Among 10 films with (110) faces that contain phosphorus, I searched for the one whose ionisation energy is 4.22 eV, with a tolerance of 0.06 eV. I calculated the ionisation energy for each candidate in turn using PBE in VASP. I started from earlier calculations of the mean nearest-neighbour distance, which I collected for all candidates in this table:

| candidate | crystal structure | film | mean nearest-neighbour distance (Å) |
|---|---|---|---|
| LuScP2(110) | P4/mmm | 10.9 Å | 2.6686 |
| Ga2InP3(110) | Cmc2_1 | 11.7 Å | 2.3813 |
| Ga3AsP2(110) | – | 12 Å, As at the surface | 2.3754 |
| ScPO4(110) | I4_1/amd | 4.7 Å | 1.6520 |
| Al2Ga2PN3(110) | Fmm2 | 9.5 Å | 1.9349 |
| ZnSiP2(110) | I-42d | 13.4 Å | 2.2720 |
| SrCa2BiP(110) | P4/mmm | 12.3 Å | 2.9308 |
| In2SbP(110) | – | 9 Å, P at the surface | 2.6744 |
| AlP(110) | zinc blende | 17.5 Å | 2.3650 |
| MgGeP2(110) | I-42d | 8.2 Å | 2.3574 |

Among films with (110) faces that contain phosphorus, a larger mean nearest-neighbour distance mostly goes with a lower ionisation energy, according to earlier results. This helped me decide which candidate to try.

I started with Ga3AsP2(110), which gave 5.04 eV. Because the result was too high, I looked for a larger mean nearest-neighbour distance and chose LuScP2(110) at 2.6686 Å. I got 4.23 eV. That meets the target of 4.22 eV within the tolerance, so this is the crystal I wanted, found after two runs.